At which pressure does the lattice parameter a of ScAlGa2N4 (P-42m) reach 4.546 Å, within 0.006 Å? I answer this with SevenNet-0 calculations in SevenNet 0.13.0. Runs are possible at 0, 4, 8, 12 and 16 GPa, and at no settings outside this list.

Starting at 16 GPa, I get 4.494 Å. At this point the result was too low. It is known that pressure usually shortens the lattice parameters, so the next run used 8 GPa and gave 4.550 Å. The search is complete after two runs, as the result falls within the tolerance. Between the runs, the value would pass exactly 4.546 Å near 8.57 GPa.